Goal for SiGe5 (P-3m1): find the biaxial strain in the (0001) plane that gives a mean nearest-neighbour distance of 2.432 Å, to within 0.002 Å. Runs are done in GPAW 26.7.0 at the r2SCAN level. Calculations are limited to -3, -2, -1 and 0 %.

First run at −3 %: 2.387 Å.

Stretching a crystal usually moves its atoms apart. With the value too low, that points to −2 % as the next setting. Result: 2.402 Å.

On a linear estimate the target lies at about 0.0 %. The closest setting that can be run is 0 %: 2.431 Å.

Close enough to 2.432 Å. Stopped after three runs.